**Crystals with the rock-salt structure with a chosen Fermi velocity**

Using GPAW with SCAN, the Fermi velocity is calculated for one of 13 crystals with the rock-salt structure after another, until one comes within 0.20 ×10⁵ m/s of 11.42 ×10⁵ m/s. Before these calculations, all structures had been relaxed with PBEsol. Below is the mean atomic mass of each candidate, known beforehand.

\begin{tabular}{lr}
\hline
candidate & mean atomic mass (u) \\
\hline
ScSe & 61.96 \\
YS & 60.48 \\
SnAs & 96.82 \\
CoSi & 43.51 \\
ScS & 38.51 \\
NbC & 52.46 \\
HfN & 96.25 \\
ZrN & 52.62 \\
TaC & 96.48 \\
NbN & 53.46 \\
AlAs & 50.95 \\
TiN & 30.94 \\
InAs & 94.87 \\
\hline
\end{tabular}

Earlier results for crystals with the rock-salt structure show that those with a higher mean atomic mass mostly have a higher Fermi velocity, which helps guide the choice.

First up is InAs, with a result of 8.55 ×10⁵ m/s. That is below the target. Next comes SnAs, with a higher mean atomic mass of 96.82 u, and it gives 15.94 ×10⁵ m/s. Since the result is above the target, a crystal with a lower mean atomic mass comes next. HfN, at 96.25 u, gives 11.30 ×10⁵ m/s. This is the crystal that was being looked for, so the search ends here.